The aim is to find the biaxial strain in the (001) plane at which Ti3Se2O4 (C2) has a mean nearest-neighbour distance of 1.9436 Å within 0.0006 Å, using PBE calculations in Quantum ESPRESSO. Runs are available only at -3, -1.5, 0, +1.5 and +3 %.

We begin at −3 % and obtain 1.9382 Å.

The last result is too low. Given that stretching a crystal usually moves its atoms apart, the search continues with 0 %. The result there is 1.9437 Å.

This is within the tolerance, and the search ends.